To find the biaxial strain in its plane that gives GaS (single layer) a band gap of 1.7 eV (within 0.1 eV), we ran a series of LDA calculations in SIESTA 5.4.2. Keep in mind that the calculations are available at 0, +1.2, +2.4 and +4.8 % and at no other settings.

Run 1 is at 0 % and yields 2.6 eV. Starting from an extreme setting, the first result was too high. Settings on that side are exhausted by definition, so we move inward to +1.2 %. The result there is 2.5 eV. The last step went the right way but not far enough. Going further, to +4.8 %, gives 1.7 eV. This is acceptably close to the target of 1.7 eV, so the search is complete.